Using VASP and r2SCAN, we search for the biaxial strain in the (001) plane at which ZrHf2VO8 (Cmmm) reaches a density of 7.64 g/cm³ within 0.02 g/cm³. Calculations are available only at the following settings: -3.6, -2.4, -1.2 and 0 %.

Starting at 0 %, the calculation yields 7.32 g/cm³. The value so far is too low. Because stretching a crystal usually lowers its density, the next setting should lie on the side this indicates, so we try −2.4 %. It gives 7.54 g/cm³. Fitting a straight line to the last two results puts the target at roughly −3.5 %. Running at −3.6 %, the nearest setting, gives 7.65 g/cm³. Since this result is within the tolerance of the target, no further run is needed.